This section determines, by calculation with LDA in VASP, the pressure that gives ZrSnS4 (P2/m) a volume per atom of 21.26 Å³ to within 0.05 Å³. At settings other than 0, 0.5, 1, 1.5 and 2 GPa, no runs could be done.

Starting at 0 GPa, one obtains 21.52 Å³. The current result is too high, and pressure lowers the volume per atom. This fixes the side on which the next setting is chosen. At 0.5 GPa the calculation gives 21.23 Å³. This result is close enough to the target of 21.26 Å³, so the search stops here, after two runs in total. Interpolation between the runs places a value of exactly 21.26 Å³ at about 0.448 GPa.